# A target minimum direct gap among crystals of space group Immm

The question: which of 9 crystals of space group Immm has a minimum direct gap of 1.2 eV, within 0.1 eV? We calculate the minimum direct gap with LAK in VASP 6.6.1, one candidate at a time. For the structures, we relied on a prior relaxation with r2SCAN.

The mean atomic mass is already known for every candidate, as listed below.

\begin{tabular}{lr}
\hline
candidate & mean atomic mass (u) \\
\hline
Sr2PdO3 & 54.9 \\
ZnPb2S3 & 96.0 \\
Sr3Cd2O5 & 56.8 \\
CdPb2S3 & 103.8 \\
ZrGe3O8 & 36.4 \\
Ba2PdO3 & 71.5 \\
LiC & 9.5 \\
HgPb2S3 & 118.5 \\
ZrTi3O8 & 30.2 \\
\hline
\end{tabular}

Earlier results give a guide for crystals of space group Immm: when the mean atomic mass is higher, the minimum direct gap is mostly smaller.

First up is ZrGe3O8, with a minimum direct gap of 2.6 eV.

That is too high, so next we take a crystal with a higher mean atomic mass: Ba2PdO3, whose mean atomic mass is 71.5 u. It gives 1.0 eV.

The last two results, joined by a straight line, suggest a mean atomic mass of about 67.1 u. Nearest among the rest is Sr3Cd2O5 with 56.8 u, and it comes out at 0.9 eV.

This goes against the rule of thumb: Sr3Cd2O5 takes us further from the target. The mean atomic mass is only part of the story, so we keep looking. Since the result is below the target, we pick Sr2PdO3, with a lower mean atomic mass of 54.9 u. Result: 1.1 eV.

So this is the crystal we wanted, and the search ends here.